The aim is to find the biaxial strain in the (0001) plane that brings the mean nearest-neighbour distance of Zn2AlGa3O8 (R-3m) to 1.9465 Å, to within 0.0007 Å. Calculations use PBEsol in VASP. Only the settings -0.75, 0, +0.75 and +1.5 % are available for runs.

We start at 0 % and obtain 1.9517 Å. The value so far is too high. Since stretching a crystal usually moves its atoms apart, the next run uses −0.75 %, which gives 1.9469 Å. Since this falls within the tolerance, no further run is needed.